We're looking through 11 crystals of space group Cm that contain carbon for a density of 4.66 g/cm³, with a tolerance of 0.30 g/cm³. The density of each candidate is calculated with PET-OMat-S in UPET 0.3.1 as we go. Here is the mean atomic mass of each candidate, which is already known:

| candidate | mean atomic mass (u) |
|---|---|
| Si5C3 | 22.1 |
| Nb3Si3C5 | 38.5 |
| Al8Si3C3 | 24.0 |
| Ta2NbCN2 | 82.5 |
| Si4SnC5 | 29.1 |
| HfTaSi8C10 | 35.2 |
| Si5Ge4C5 | 35.1 |
| ZrSi5SnC5 | 34.2 |
| Nb3WC2 | 81.1 |
| Nb4VC2N3 | 48.9 |
| Ge4SnC | 70.2 |

Because earlier results for crystals of space group Cm that contain carbon show a higher mean atomic mass mostly paired with a higher density, the mean atomic mass guides which candidate to try.

Starting with Si5C3, we get a density of 2.85 g/cm³. This undershoots. The search turns to HfTaSi8C10, whose mean atomic mass is higher at 35.2 u. The result is 5.15 g/cm³. From a straight line through the last two results, we'd want a mean atomic mass around 32.4 u. That points to ZrSi5SnC5 (34.2 u), with a result of 4.14 g/cm³. Below the target. Next is Si5Ge4C5, whose mean atomic mass is higher at 35.1 u, giving 4.21 g/cm³. So this is where the search ends up after four runs. From the results so far and the rule we used to steer it, the crystal we want should have a mean atomic mass between 35.1 u and 35.2 u, with 4.66 g/cm³ as the goal. None of the candidates we haven't tried yet falls inside that range. The closest result was for Si5Ge4C5, at 4.21 g/cm³.